The question is which of 12 crystals that contain hafnium comes within 20.0 cm⁻¹ of a maximum zone-centre phonon frequency without LO shift of 795.7 cm⁻¹. Calculations with PET-OMat-S in UPET 0.3.1 check one candidate at a time.

The mean nearest-neighbour distance of each candidate is known from earlier calculations and appears below.

```
candidate	mean nearest-neighbour distance (Å)
Hf5TaC4 (P3m1)	2.2287
HfSiO4 (Cmmm)	1.8606
HfNbN2 (Pmmn)	2.2409
HfTi2VN4 (P2/m)	2.1377
BaHfNiO4 (I4mm)	2.0952
HfMnZn (Ama2)	2.5293
HfW5N6 (C2/m)	2.0916
Zr2HfNbO8 (P-4m2)	2.0728
BaHfTe3 (Pnma)	3.0021
HfTaN (Pm)	2.1891
HfZnN2 (I4_1/amd)	2.1906
Hf3Al2W3C4 (P3m1)	2.2889
```

For crystals that contain hafnium, earlier results link a larger mean nearest-neighbour distance to a lower maximum zone-centre phonon frequency without LO shift in most cases. The search uses this to pick candidates.

We start with BaHfNiO4. Its maximum zone-centre phonon frequency without LO shift comes out as 610.6 cm⁻¹. The result falls short of the target. We move to a smaller mean nearest-neighbour distance and pick HfSiO4 (1.8606 Å), which gives 832.3 cm⁻¹. That is too high, so the next candidate has a larger mean nearest-neighbour distance: Zr2HfNbO8, at 2.0728 Å. It gives 673.4 cm⁻¹. The search ends without a match. The results so far and the search rule place the wanted crystal at a mean nearest-neighbour distance between 1.8606 Å and 2.0728 Å, but no untried candidate falls in that range. The closest result is that of HfSiO4, at 832.3 cm⁻¹.